Objective: one of 12 films with (11-20) faces that contain sulfur with a minimum direct gap of 1.478 eV, to within 0.050 eV. Method: PBE in Quantum ESPRESSO 7.5, one candidate per run.

The mean nearest-neighbour distance of the candidates, known from previous calculations, is listed below.

| candidate | crystal structure | film | mean nearest-neighbour distance (Å) |
|---|---|---|---|
| CdPbSeS(11-20) | R3m | 6.2 Å | 2.634 |
| CdHgSeS(11-20) | R3m | 4.3 Å | 2.528 |
| Zn2Hg2SeS3(11-20) | P3m1 | 10.2 Å | 2.402 |
| Y2Al2SO5(11-20) | – | 11 Å, S at the surface | 1.996 |
| ScTlS2(11-20) | P6_3/mmc | 9.5 Å | 2.640 |
| SrCaTeS(11-20) | R3m | 6.6 Å | 2.904 |
| Cd5Te4S(11-20) | R3m | 9.2 Å | 2.731 |
| LaCuSO(11-20) | P-6m2 | 4.0 Å | 2.168 |
| MgZnSeS(11-20) | P3m1 | 6.1 Å | 2.367 |
| Pb2SeS(11-20) | R-3m | 8.6 Å | 2.790 |
| LaBiS3(11-20) | P3m1 | 6.9 Å | 2.640 |
| Zn2CdHgS4(11-20) | P3m1 | 6.0 Å | 2.373 |

The selection is guided by earlier results for films with (11-20) faces that contain sulfur: in these, the minimum direct gap mostly falls as the mean nearest-neighbour distance rises. Initial candidate: Zn2CdHgS4(11-20), with 1.905 eV. The next candidate, CdHgSeS(11-20), has a larger mean nearest-neighbour distance of 2.528 Å, chosen because the last result was too high. Its result is 1.540 eV. A linear estimate in mean nearest-neighbour distance gives about 2.554 Å. The best match left is CdPbSeS(11-20) (2.634 Å), with 2.082 eV. The rule of thumb fails for CdPbSeS(11-20), showing that mean nearest-neighbour distance is an incomplete guide. Further candidates are evaluated. Since the result is too high, the next candidate has a larger mean nearest-neighbour distance. Pb2SeS(11-20), with 2.790 Å, gives 1.356 eV. Linear estimate: mean nearest-neighbour distance of about 2.764 Å. Among the remaining candidates, Cd5Te4S(11-20) (2.731 Å) is nearest and yields 1.350 eV. The result for Cd5Te4S(11-20) moved away from the target, contrary to the rule of thumb, indicating that mean nearest-neighbour distance is not the only factor. To bring the value up, ScTlS2(11-20) is next, as its mean nearest-neighbour distance is smaller (2.640 Å). The result is 1.464 eV. The crystal therefore matches the target of 1.478 eV within tolerance, after six runs.